Calculations with PET-OMat-S in UPET are used to establish the strain along [0001] under uniaxial stress that gives Mn2TeS (R-3m) a density of 5.87 g/cm³, to within 0.01 g/cm³. Calculations are available only at the settings -2.4, -1.2, 0, +1.2 and +2.4 %.

At -1.2 %, a value of 5.90 g/cm³ is obtained. So far the value is too high. It is known that stretching a crystal usually lowers its density, and the search is therefore moved to +1.2 %, where 5.83 g/cm³ results. A straight line through the last two runs reaches the target at about -0.2 %. The nearest available setting, 0 %, gives 5.86 g/cm³. The result agrees with the target, 5.87 g/cm³, to within the tolerance. The search is therefore stopped.